Determination of the share of O replaced by S at which La2TeO2 (I4/mmm) attains a prescribed lattice parameter c

The aim is to find the share of O replaced by S that brings the lattice parameter c of La2TeO2 (I4/mmm) to 13.739 Å, within 0.050 Å. This is done by a sequence of calculations with PBEsol in Quantum ESPRESSO 7.5. The settings open to calculation are restricted to 0, 25, 50, 75 and 100 %.

At 25 %, the first run yields 13.199 Å. The value obtained is too low. To establish which way to go, a further run is carried out at 0 %, which yields 12.950 Å. A straight line drawn through the last two points meets the target at about 79 %. The next run is carried out at the nearest available setting, 75 %, with the result 13.728 Å. With this result the target of 13.739 Å is reached within the tolerance, and the search is ended.